**Searching point defects in crystals that contain arsenic for a given defect formation energy**

The task is to find, among 10 point defects in crystals that contain arsenic, one with a defect formation energy of 1.793 eV ± 0.040 eV. The candidates are calculated one after another with PBE in GPAW 26.7.0. Values of maximum shift of a host atom, known from earlier calculations, are as follows for each candidate.

| candidate | crystal structure | defect | max. shift of a host atom (Å) |
|---|---|---|---|
| GaAlAs2 | R3m | As vacancy (next to 1 Al and 3 Ga), cell of 27 atoms | 0.383 |
| Ga2SbAs | P3m1 | As vacancy, cell of 35 atoms | 2.544 |
| CaZn2BiAs | P3m1 | Bi interstitial, cell of 31 atoms | 3.480 |
| GaAs | NiAs type | As vacancy, cell of 35 atoms | 0.321 |
| GaInSbAs | R3m | Sb vacancy, cell of 27 atoms | 0.893 |
| As | R-3m | As interstitial, cell of 33 atoms | 1.417 |
| Al2GaAs2P | P3m1 | As-on-Ga antisite, cell of 24 atoms | 0.193 |
| In2AsP | R3m | P vacancy (site 2 of 2), cell of 31 atoms | 0.377 |
| Al4As3P | Amm2 | Cu interstitial, cell of 33 atoms | 0.084 |
| Al3GaB2As6 | Cm | As vacancy (site 2 of 6), cell of 35 atoms | 0.481 |

Earlier results for point defects in crystals that contain arsenic show that those with a larger maximum shift of a host atom mostly have a higher defect formation energy. This guides the choice of candidates.

For the As interstitial in As, chosen first, the result is 2.665 eV. The result is above the target. The next candidate should have a smaller maximum shift of a host atom, and the P vacancy in In2AsP (maximum shift of a host atom 0.377 Å) gives 2.289 eV. This is too high, so a crystal with a smaller maximum shift of a host atom is taken next: the Cu interstitial in Al4As3P, with 0.084 Å. It gives 1.779 eV. Since this value is within the tolerance of the target, the crystal is the one sought, found after three runs.